Which of 8 crystals that contain scandium has an effective electron mass of 0.546 mₑ, within 0.010 mₑ? I calculate the effective electron mass one candidate at a time with vdW-DF2 in SIESTA 5.4.2. The crystal structures were relaxed beforehand with PBEsol.

Known band gaps from earlier calculations, one per candidate:

| candidate | structure | band gap (eV) |
|---|---|---|
| ScAlN2 | P3m1 | 0.7 |
| LuScO3 | R-3c | 3.1 |
| ScAl2N3 | P3m1 | 3.0 |
| ScAlIn2O6 | R3 | 3.0 |
| ScInN2 | P3m1 | 1.2 |
| Sc4AlInN6 | Cm | 1.1 |
| ScGaN2 | P3m1 | 1.0 |
| Sc2GaInSi4O14 | C2 | 3.8 |

Among crystals that contain scandium, a larger band gap has mostly gone with a larger effective electron mass in earlier results. This guides which candidate I try next.

First, ScAlN2: 0.431 mₑ. Since the value falls short, I move to a larger band gap and choose ScInN2 (1.2 eV). The result is 0.547 mₑ. The result is close enough to 0.546 mₑ. I take this crystal as the answer.